To find which of 8 nitrogen interstitials has a defect formation energy of 2.40 eV within 0.02 eV, I calculated the candidates one by one with PBEsol in Quantum ESPRESSO.

Each candidate's maximum shift of a host atom was already available from earlier calculations. I list them here.

| candidate | crystal structure | defect | max. shift of a host atom (Å) |
|---|---|---|---|
| HfMoN2 | P-6m2 | N interstitial, cell of 37 atoms | 0.7 |
| YScN2 | P3m1 | N interstitial, cell of 37 atoms | 0.6 |
| Nb2CS | P6_3/mmc | N interstitial, cell of 33 atoms | 0.1 |
| ZrC | rock salt | N interstitial, cell of 33 atoms | 0.6 |
| InGaZnO4 | R3m | N interstitial, cell of 29 atoms | 0.7 |
| InN | rock salt | N interstitial, cell of 33 atoms | 0.6 |
| Cu2As | P4/nmm | N interstitial, cell of 25 atoms | 0.5 |
| Y3ScIn2N6 | Pmmm | N interstitial, cell of 25 atoms | 0.6 |

For nitrogen interstitials, earlier calculations show that the defect formation energy mostly rises with the maximum shift of a host atom: a larger maximum shift of a host atom usually comes with a higher defect formation energy. This guided my choice.

1. For the first candidate, the N interstitial in InGaZnO4, the calculation gives 4.66 eV.
2. The value is above the target. Moving to a smaller maximum shift of a host atom, I calculated the N interstitial in Nb2CS, whose maximum shift of a host atom is 0.1 Å, and found 2.26 eV.
3. The value is below the target. Moving to a larger maximum shift of a host atom, I calculated the N interstitial in Cu2As, whose maximum shift of a host atom is 0.5 Å, and found 2.36 eV.
4. To raise the result, I turned to the N interstitial in YScN2, which has a larger maximum shift of a host atom of 0.6 Å. Its result is 2.40 eV.

The search therefore ends here, with this crystal as the one sought.